# Choosing pressure to set the lattice parameter a of AlBN2 (P3m1)

I search for the pressure that brings the lattice parameter a of AlBN2 (P3m1) to 2.8213 Å ± 0.0030 Å, calculating with PBEsol in Quantum ESPRESSO 7.5. Runs are available at 0, 4, 8 and 16 GPa and at no other settings.

Starting at 4 GPa, I get 2.8348 Å. Result so far: too high. It is known that pressure usually shortens the lattice parameters, which points to 16 GPa. That run gives 2.7912 Å. A linear estimate from the two latest runs gives about 7.7 GPa. The closest setting I can use is 8 GPa. It gives 2.8194 Å. The value is close enough to 2.8213 Å, so I end the search after three runs.

All runs from this brief appear below in the order in which they were made.

| pressure (GPa) | a (Å) |
|---|---|
| 4 | 2.8348 |
| 16 | 2.7912 |
| 8 | 2.8194 |